Control of lattice parameter a in GaAlP2 (P3m1) by share of Ga replaced by In

At which share of Ga replaced by In does the lattice parameter a of GaAlP2 (P3m1) come to 3.9882 Å, within 0.0080 Å? This question is addressed by PBE calculations performed with VASP. No settings other than 0, 33.3, 66.7 and 100 % were included in the calculations.

A first run is performed at 33.3 % and gives 3.9354 Å. As the result lies below the target and the direction of change is not yet known, a second calculation is carried out at 0 %. It gives 3.8836 Å.

A linear estimate based on the last two runs places the target near 67 %. The closest setting available is 66.7 %, which yields 3.9876 Å. As this matches 3.9882 Å within the tolerance, the procedure is complete after three runs.